Adjustment of share of Zn replaced by Mg toward a set heat capacity at 300 K for ZnO (zinc blende)

The heat capacity at 300 K of ZnO (zinc blende) was to be brought to 19.2 J/(K·mol of atoms), within 0.1 J/(K·mol of atoms), by choosing the share of Zn replaced by Mg. Each run used PBEsol in VASP. Runs were possible only at 0, 25, 50, 75 and 100 %.

Run 1 was made at 100 % and gave 18.3 J/(K·mol of atoms). Since the opening run sat at the edge of the available settings and came out too low, only one direction was left to search. 50 % followed and returned 19.2 J/(K·mol of atoms). That met the target of 19.2 J/(K·mol of atoms) within the tolerance, which closed the search.